Setting the mean nearest-neighbour distance of Hf2TiMoC4 (C2/m) by varying the strain along [010] under uniaxial stress

The mean nearest-neighbour distance of Hf2TiMoC4 (C2/m) depends on the strain along [010] under uniaxial stress. Runs with PBEsol in GPAW are used to find where it comes to 2.199 Å, within 0.001 Å. Runs can only be done at -1.5, -1, -0.5 and 0 %. Nothing in between is available.

Starting at 0 %, the calculation returns 2.205 Å. The value so far is too high. Since stretching a crystal usually moves its atoms apart, the next run moves to -0.5 %, which gives 2.203 Å. A straight line through the two latest runs crosses the target at about -1.50 %. The run at -1.5 %, nearest to this, gives 2.195 Å. A straight line through the last two runs reaches the target at about -1.00 %. The nearest available setting is -1 %, which gives 2.199 Å. This lies within the tolerance, and the search ends.